Locating a crystal with a chosen effective hole mass among crystals that contain aluminium

The question is which of 12 crystals that contain aluminium has an effective hole mass of 0.333 mₑ, within 0.060 mₑ. We calculate the effective hole mass for one candidate at a time, with PBE in FLEUR. We took the crystal structures from an earlier relaxation with PBEsol. Earlier calculations already give the minimum direct gap for every candidate. These values are collected in the following table.

```
candidate   structure  minimum direct gap (eV)
AlAs         wurtzite                    1.767
AlGaIn2O6          R3                    2.410
Sc2Al2InN5       R-3m                    1.716
YAlAsP            R3m                    1.664
AlGaSbAs         P3m1                    0.313
YScAl2N4         Pmm2                    0.939
Al2GaN3        I4/mmm                    3.502
Al3SbAs2        I-4m2                    1.180
AlInAs2         P-4m2                    0.710
YAl2GaN4        P-42m                    2.576
YAlO3            P3m1                    3.150
Y2ScAlO6       P4/mmm                    2.628
```

To guide the choice, we rely on a trend seen in earlier results for crystals that contain aluminium: where the minimum direct gap is larger, the effective hole mass is mostly larger as well.

For AlGaSbAs, the first candidate, the effective hole mass is 0.134 mₑ.

That is too low, so a crystal with a larger minimum direct gap is next: AlInAs2, with a minimum direct gap of 0.710 eV. It gives 0.121 mₑ.

Against expectation, the value for AlInAs2 moved away from the target. We keep in mind that the minimum direct gap is only a rough guide and carry on. We are below the target and go to a larger minimum direct gap: the calculation for Al3SbAs2, with a minimum direct gap of 1.180 eV, yields 0.211 mₑ.

Joining the two latest results by a straight line, we expect the target near a minimum direct gap of 1.817 eV. We take AlAs, whose minimum direct gap of 1.767 eV is nearest, and obtain 0.292 mₑ.

The search is complete: this is the crystal we were after, found after four runs.